Question: which of 13 crystals that contain iridium has a density of 14.27 g/cm³, within 0.40 g/cm³? The density is calculated one candidate at a time with MACE-MPA-0 in MACE.

Each candidate's mean atomic mass is known in advance, as follows:

| candidate | mean atomic mass (u) |
|---|---|
| LiAlIr4O8 (F-43m) | 66.5 |
| Ti4FeCoIr2 (R-3m) | 86.3 |
| Ti2Pt3Ir3B2 (P4mm) | 127.9 |
| Au2PtIr (P-6m2) | 195.3 |
| IrRuSe4 (P2_1/c) | 101.5 |
| HfIr2WO8 (Pmmm) | 72.9 |
| Nb3Ir (Pm-3n) | 117.7 |
| CaZrIr6Si4 (P6/mmm) | 116.4 |
| Ti6CuIr (Pm-3) | 67.9 |
| PtIrW6 (P4/mmm) | 186.3 |
| Ir2SiGe (P2_1/m) | 121.3 |
| Al2RhIr (P4/mmm) | 87.3 |
| CoIr3 (Imm2) | 158.9 |

For crystals that contain iridium, earlier results link mean atomic mass and density: where the mean atomic mass is higher, the density is mostly higher as well. This sets the order of the search. Ir2SiGe is calculated first and gives 13.30 g/cm³. Below target. Next is Ti2Pt3Ir3B2, with a higher mean atomic mass of 127.9 u: 14.44 g/cm³. This crystal is the one that was looked for, and the search ends.